### The strain along [100] under uniaxial stress at which HfO2 (P4_2/nmc) reaches a given uniaxial stress

The question here is what strain along [100] under uniaxial stress brings the uniaxial stress of HfO2 (P4_2/nmc) to −3.8 GPa, within 0.4 GPa. Runs with r2SCAN in the unnamed plane-wave code are used to find it. The settings covered by the runs are -1.6, -0.8, +0.8 and +1.6 %. No other settings can be checked with this data.

The first setting tried is +0.8 %, and the result is 1.9 GPa. At this point the value is too high. The search continues on the side given by the fact that more stretching needs more tensile stress, which leads to −0.8 % and a result of −1.9 GPa.

A linear estimate from the last two runs gives about −1.60 %. The next run is therefore at −1.6 %, the nearest available setting, and the result is −4.0 GPa. That lies close enough to the target of −3.8 GPa, so no further runs are needed.